## Finding a crystal with a set bulk modulus among crystals of space group Cm that contain phosphorus

Out of 10 crystals of space group Cm that contain phosphorus, we wanted the one whose bulk modulus is 63.18 GPa, give or take 4.00 GPa. Each candidate was calculated in turn with PET-OMat-S, using UPET. Here is the formation energy of each candidate, taken from earlier calculations:

| candidate | formation energy (eV/atom) |
|---|---|
| Nb2AsP | -0.8270 |
| Al6AsP5 | -0.6015 |
| Al2GaAsP2 | -0.5027 |
| Al3GaB2As4P2 | -0.2063 |
| Al2GaSbP2 | -0.3752 |
| Al3InB2P6 | -0.2921 |
| Ga3In4AsP6 | -0.2886 |
| TaNb2AsP2 | -0.8427 |
| AlGa2In2P5 | -0.3728 |
| Al5GaP5N | -0.5753 |

For crystals of space group Cm that contain phosphorus, earlier results suggest a trend: the formation energy and the bulk modulus tend to move in opposite directions, so those with a higher formation energy mostly have a lower bulk modulus. This guides which one to pick.

I started with Nb2AsP, which gives 172.01 GPa.

The result is above the target. I therefore moved to a crystal with a higher formation energy, namely Ga3In4AsP6 (-0.2886 eV/atom), which gives 62.52 GPa.

That is close enough to 63.18 GPa, so the search stops with this crystal.